At which biaxial strain in the (001) plane does the density of NbAlRu6 (P4/mmm) come to 10.629 g/cm³, within 0.010 g/cm³? The question is addressed by calculations with PBEsol, carried out in Quantum ESPRESSO. Because the runs were restricted to 0, +1.2, +2.4 and +3.6 %, intermediate settings are not considered here.

Starting at 0 %, the calculation returns 10.837 g/cm³. As the result is too high and stretching a crystal usually lowers its density, the search moves to +1.2 %. That run gives 10.748 g/cm³. A straight line through the last two runs reaches the target at about +2.8 %. The nearest available setting is +2.4 %, which gives 10.672 g/cm³. Drawing a straight line through the two most recent results puts the target near +3.1 %. The closest setting that can be used, +3.6 %, yields 10.627 g/cm³. The result is close enough to the target value of 10.629 g/cm³, so the search ends after four runs.